Among 12 crystals that contain tin, one with a maximum zone-centre phonon frequency without LO shift of 364.52 cm⁻¹ is sought, within 20.00 cm⁻¹. The candidates are calculated one by one with r2SCAN in the unnamed code.

Previously calculated values of the volume per atom are shown below. Each row is one candidate.

<table>
<tr><th>candidate</th><th>volume per atom (Å³)</th></tr>
<tr><td>Cu2HgSnTe4 (I-42m)</td><td>30.270</td></tr>
<tr><td>Si3Ge4Sn (I-42m)</td><td>22.925</td></tr>
<tr><td>SnS (Pnma)</td><td>25.622</td></tr>
<tr><td>BaCaSn2O6 (Amm2)</td><td>13.597</td></tr>
<tr><td>ZnAg2SnS4 (I-4)</td><td>22.980</td></tr>
<tr><td>SiSn (rock salt)</td><td>22.151</td></tr>
<tr><td>Cu2ZnSnS4 (I-42m)</td><td>19.812</td></tr>
<tr><td>Ge11Sn3 (R3m)</td><td>25.418</td></tr>
<tr><td>AgAu2Sn (P-6m2)</td><td>21.714</td></tr>
<tr><td>Sn3N4 (P6_3/m)</td><td>16.645</td></tr>
<tr><td>MgCu2SnS4 (I-42m)</td><td>20.608</td></tr>
<tr><td>Ba3HfSn2O9 (P-3m1)</td><td>14.248</td></tr>
</table>

Candidates are chosen with one trend in mind. In earlier results for crystals that contain tin, those with a larger volume per atom mostly show a lower maximum zone-centre phonon frequency without LO shift.

For ZnAg2SnS4, the first candidate, the maximum zone-centre phonon frequency without LO shift is 339.60 cm⁻¹.

The result is below the target. The next candidate should have a smaller volume per atom. That is SiSn, at 22.151 Å³, which gives 185.33 cm⁻¹.

This goes against the rule of thumb. SiSn moved the result away from the target. Factors other than the volume per atom play a part. Since the value is too low, the next choice is Sn3N4, with a smaller volume per atom of 16.645 Å³. Its result is 777.24 cm⁻¹.

A linear estimate from the last two results points to a volume per atom near 20.484 Å³. The closest remaining candidate is MgCu2SnS4 (20.608 Å³). Its result is 367.26 cm⁻¹.

The search is complete after four runs. This crystal meets the target.